# Search over pressure for a wanted minimum direct gap of Na2PtO6 (R-3)

The pressure at which the minimum direct gap of Na2PtO6 (R-3) reaches 1.382 eV, within 0.020 eV, was determined by calculations with PBE in GPAW. No runs can be made at settings other than 0, 1.5, 3 and 6 GPa.

At 0 GPa, the first run gave 1.284 eV. Since the first run already used an extreme setting and its value came out too low, the search could only continue in one direction. The next run was made at 3 GPa, which gave 1.488 eV.

A linear estimate from the last two runs puts the target at about 1.4 GPa, so the nearest setting available, 1.5 GPa, was used next. It gave 1.394 eV. The tolerance is met by this value, so the search was concluded.